Calculations with r2SCAN in VASP 6.6.1 are used to establish the biaxial strain in the (001) plane that gives LiCl (rock salt) a density of 2.155 g/cm³, to within 0.004 g/cm³. The available settings are restricted to -2, -1, 0, +1 and +2 %.

Starting at +2 %, the calculation yields 2.094 g/cm³. The current value being too low, the next setting is taken on the side indicated by the fact that stretching a crystal usually lowers its density. At 0 %, 2.146 g/cm³ is found. The direction is correct, but a larger step is needed. At -1 %, a value of 2.168 g/cm³ is found. The search ends without a suitable setting. The neighbouring settings -1 % and 0 % give results on either side of the target, 2.155 g/cm³, and both lie outside the tolerance. The nearest result, 2.146 g/cm³, belongs to 0 %. Linear interpolation places the target at about -0.4 %.